The task is to find a crystal with a band gap of 1.67 eV, within 0.20 eV, among 13 crystals that contain aluminium. The band gap of each candidate is computed separately with revPBE in Quantum ESPRESSO 7.5. All structures had been relaxed with PBEsol before these calculations were made. Known values of the mean atomic mass for the candidates are as follows.

```
candidate,structure,mean atomic mass (u)
NaLiAl2Si4O12,C2,19.41
AlGa3P4,P-43m,45.01
Al3P2N,Imm2,26.15
Ta3AlNi8,R3m,86.61
Al2B2SbN3,P3m1,29.92
Al2B2PN3,P3m1,18.57
LaAl2Pd2,P4/nmm,81.14
LaScAl2O6,R32,33.38
AlGaAu6F12,R-3m,75.33
AlHO2,Pnma,15.00
GaAlP2,P3m1,39.66
La2Al3Ga3Pd4,P6/mmm,82.80
Nb3Al,Pm-3n,76.43
```

The choice is guided by a trend seen in earlier results for crystals that contain aluminium: a higher mean atomic mass mostly comes with a smaller band gap.

We begin with AlGaAu6F12 and obtain 0.16 eV.

The result is below target, so a lower mean atomic mass is called for. AlGa3P4 has 45.01 u and comes out at 1.68 eV.

The search therefore ends with this crystal.